**Lattice parameter c of In2O3 (C2/m) as a function of share of In replaced by Al**

At which share of In replaced by Al does the lattice parameter c of In2O3 (C2/m) reach 5.8912 Å, within 0.0500 Å? We answer this with MACE-MPA-0 calculations in MACE. The accessible settings are restricted to 0, 25, 50, 75 and 100 %.

A first calculation at 50 % yields 5.9866 Å. This is too high, and one run does not show the direction, so a second run follows at 0 %. It gives 6.9840 Å. The last step moved the wrong way. The next run, at 100 %, gives 5.6731 Å. Linear estimation puts the target at about 83 %. The nearest setting available is 75 %, giving 5.8664 Å. The result lies within tolerance, so the search stops after four runs.